### A target formation energy among crystals that contain boron

Among 11 crystals that contain boron, the aim is to find one with a formation energy of -0.382 eV/atom, within 0.090 eV/atom, calculating one candidate at a time with rev-vdW-DF2 in Quantum ESPRESSO.

Listed in the following table is the mean nearest-neighbour distance of each candidate, as obtained in earlier calculations.

```
candidate          mean nearest-neighbour distance (Å)
GaB3PN3 (P-6m2)                                  1.787
ScBN2 (R3m)                                      1.706
BS (R-3m)                                        1.826
BSbN2 (P-62m)                                    1.679
B3SbN4 (P-6m2)                                   1.729
Al2B2SbN3 (P-6m2)                                2.170
B3SbN2 (R32)                                     1.593
B6SbN5 (P-6m2)                                   1.648
GaBN2 (Pmm2)                                     1.548
AlB3N4 (Pm)                                      1.544
BSb (P4/nmm)                                     2.207
```

As earlier results for crystals that contain boron show, those with a larger mean nearest-neighbour distance tend to have a higher formation energy, which serves as a guide in choosing candidates. For BSb, the first candidate, the formation energy comes out as 0.901 eV/atom. Since the value is too high, a crystal with a smaller mean nearest-neighbour distance is chosen next. This is GaB3PN3, with 1.787 Å, and it gives 1.364 eV/atom. Against the rule of thumb, GaB3PN3 lands further from the target, which shows that mean nearest-neighbour distance alone does not decide the outcome. The search goes on. With the value too high, AlB3N4 follows, having a smaller mean nearest-neighbour distance of 1.544 Å. It gives -1.076 eV/atom. Drawing a straight line through the last two results places the target near a mean nearest-neighbour distance of 1.613 Å. The closest remaining candidate is B3SbN2, with 1.593 Å, which yields -0.365 eV/atom. This crystal is therefore the one that was sought.